At which pressure does the volume per atom of C (diamond) equal 5.40 Å³, within 0.01 Å³? Calculations with LDA in Quantum ESPRESSO 7.5 settle it. Settings are fixed in advance. They are 0, 3, 6, 9 and 12 GPa, and runs are possible at these only.

The search starts at 3 GPa. The result is 5.47 Å³. The value so far is too high. It is known that pressure lowers the volume per atom. The next setting is therefore 9 GPa. It gives 5.40 Å³. That is close enough to 5.40 Å³. No further runs are needed.